Which of these 9 crystals that contain lead has a band gap of 3.23 eV, within 0.10 eV? To find out, we calculate the band gap candidate by candidate, with r2SCAN in GPAW 26.7.0. The following table gives the formation energy for each candidate, as obtained in earlier calculations.

| candidate | structure | formation energy (eV/atom) |
|---|---|---|
| SrHf2PbO6 | P4/mmm | -3.16 |
| Si2GeSnPbC3 | Pm | 0.57 |
| Sr2HfPbO6 | Fm-3m | -2.73 |
| Sn2PbS3 | P-3m1 | -0.50 |
| SrPbO3 | I4/mcm | -1.91 |
| PbTe | NiAs type | -0.46 |
| BaPbPI | Pmm2 | -0.83 |
| Cd2Pb2TeSeS2 | Amm2 | -0.55 |
| Cs4Cd3PbBr12 | Im-3m | -1.60 |

Earlier results for crystals that contain lead show that those with a higher formation energy mostly have a smaller band gap. We use this to guide the choice of candidates.

The first candidate is SrHf2PbO6, and its band gap comes out as 3.69 eV. This is too high, so we turn to a crystal with a higher formation energy: SrPbO3, whose formation energy is -1.91 eV/atom. It gives 0.44 eV. A linear estimate gives a formation energy of about -2.98 eV/atom. Among the remaining candidates, Sr2HfPbO6 comes closest at -2.73 eV/atom. It gives 3.27 eV. The result lies within the tolerance, which makes this the crystal sought. No further candidates need to be checked.